### Band gap of PbTiO3 (P4mm) as a function of biaxial strain in the (110) plane

This section determines, by PBE0 calculations in VASP 6.6.1, the biaxial strain in the (110) plane that brings the band gap of PbTiO3 (P4mm) to 4.015 eV within 0.006 eV. All calculations use structures previously relaxed with PBE. The set of permitted settings is restricted to -2, -1, 0, +1 and +2 %.

The search begins at 0 %, where the value obtained is 3.970 eV. Too low. With one point the direction is undetermined, so the next run is at -1 %: 3.919 eV. Assuming a straight line through the last two results, the target lies near +0.9 %. The run is made at the closest available setting, +1 %, and gives 4.003 eV. The last step fell short of the target. A run further along, at +2 %, yields 4.018 eV. The deviation from 4.015 eV is within the tolerance. The search is complete after four runs.